The search described here concerns the pressure at which the elastic constant C12 of ZrB2 (P6/mmm) attains 67.51 GPa, allowing a deviation of 0.90 GPa. It relies on calculations with PBEsol, run in VASP. The set of permitted settings comprises 0, 2.5, 5, 7.5 and 10 GPa and nothing beyond these.

At 0 GPa, the first run produces a value of 58.06 GPa.

At the limit of the range the value obtained was lower than required. The search therefore moves inward to 2.5 GPa, for which the calculation gives 62.46 GPa.

According to a linear estimate from the last two runs, the target lies at about 5.4 GPa. The calculation is carried out at 5 GPa, the nearest available setting, and produces 66.90 GPa.

With this result the target of 67.51 GPa is met within the tolerance, and the search is complete.

The runs described above are listed in the following table in the order in which they were carried out.

| pressure (GPa) | C12 (GPa) |
|---|---|
| 0 | 58.06 |
| 2.5 | 62.46 |
| 5 | 66.90 |